Which of these 11 crystals with the fluorite structure that contain silicon reaches a formation energy of 0.17 eV/atom, to within 0.04 eV/atom? Candidates were calculated one by one, r2SCAN in VASP 6.6.1. Each candidate already has a calculated volume per atom from earlier work. These are the values:

| candidate | volume per atom (Å³) |
|---|---|
| IrSi2 | 15.266 |
| NiSi2 | 12.989 |
| WSi2 | 16.744 |
| HfSi2 | 20.200 |
| ThSi2 | 26.369 |
| TiSi2 | 17.351 |
| PtSi2 | 15.962 |
| SiO2 | 7.753 |
| CoSi2 | 12.500 |
| CaSi2 | 24.211 |
| RuSi2 | 14.918 |

In crystals with the fluorite structure that contain silicon, the volume per atom and formation energy have mostly moved together in earlier results: a larger volume per atom, a higher formation energy. That is used to pick the next candidate. First candidate: HfSi2, with a formation energy of 0.29 eV/atom. Too high. Moving to a smaller volume per atom, I ran TiSi2 (volume per atom 17.351 Å³) and got 0.18 eV/atom. That is close enough to 0.17 eV/atom to be within the tolerance, so this crystal is the one sought.